So, for SnCO4 (I-4), we're looking for the biaxial strain in the (001) plane where the minimum direct gap comes out at 5.27 eV, within 0.01 eV. Each run is a G0W0@PBE calculation in VASP. One thing to keep in mind is that the structures were relaxed beforehand with a different method, PBE. Before guessing, remember that the setting can only be -2.4, -1.2, 0, +1.2 and +2.4 %, because those are the runs we are able to do.

Starting with 0 %, the result is 5.21 eV. Lower than we want. A single run can't show the direction, so we take -1.2 % next and get 5.24 eV.

From a linear estimate based on the last two runs, the target should be near -2.4 %, so the next run is at -2.4 %, the nearest available, giving 5.27 eV. Close enough to 5.27 eV, and the search ends after three runs.